# Crystals that contain scandium: screening by maximum zone-centre phonon frequency without LO shift

Which of 12 crystals that contain scandium has a maximum zone-centre phonon frequency without LO shift of 390.7 cm⁻¹, within 20.0 cm⁻¹? To answer this, the maximum zone-centre phonon frequency without LO shift is computed for each candidate in turn, with PW91 in SIESTA 5.4.2. The following table gives the known mean atomic mass of every candidate.

| candidate | mean atomic mass (u) |
|---|---|
| ScInO3 (P6_3/mmc) | 41.6 |
| Sc2PCl3 (P4/mmm) | 37.9 |
| YSc2N3 (P-3m1) | 36.8 |
| MgSc2Al (Heusler) | 35.3 |
| ScAlO3 (R3c) | 24.0 |
| ScInN2 (P4/mmm) | 46.9 |
| ScAg2 (I4/mmm) | 86.9 |
| ScN (P6_3/mmc) | 29.5 |
| ScZnAlPd (F-43m) | 60.9 |
| ScH2F (P4/mmm) | 16.5 |
| YSc2N3 (I4/mmm) | 36.8 |
| ScAu2 (I4/mmm) | 146.3 |

The choice was guided by a trend found in earlier results for crystals that contain scandium: where the mean atomic mass is higher, the maximum zone-centre phonon frequency without LO shift is mostly lower. Sc2PCl3 is calculated first and gives 268.8 cm⁻¹. The result lies below the target, so ScAlO3, whose mean atomic mass is lower at 24.0 u, is calculated next. It yields 681.8 cm⁻¹. A linear estimate from the last two results places the target near a mean atomic mass of 33.8 u. The closest remaining candidate is MgSc2Al (35.3 u), which gives 274.1 cm⁻¹. A straight line through the last two results puts the target at a mean atomic mass of about 32.1 u. Of the remaining candidates, ScN comes nearest, with 29.5 u, and gives 502.1 cm⁻¹. The search ended without a result. On the evidence of the computed values and the rule that guided the selection, the sought crystal would have a mean atomic mass between 29.5 u and 35.3 u, but none of the remaining untried candidates falls within that range. The closest value obtained was that of ScN, at 502.1 cm⁻¹.